**Tuning the lattice parameter a of PtIrRuMo3 (Amm2) by pressure**

The task is to locate the pressure for which the lattice parameter a of PtIrRuMo3 (Amm2) equals 8.826 Å, with a tolerance of 0.007 Å. All runs use PET-OMAD-S in UPET. Runs can be carried out at 0, 4, 8, 12 and 16 GPa, and at no other settings.

For the first run, at 8 GPa, the value obtained is 8.844 Å. Given that pressure usually shortens the lattice parameters, and that the present value is too high, the setting 12 GPa follows. Its result is 8.807 Å. The target 8.826 Å falls between the results for 8 GPa and 12 GPa, which are adjacent settings. Both miss the tolerance. Closest: 8 GPa, at 8.844 Å. A straight line between the two results crosses the target near 9.9 GPa.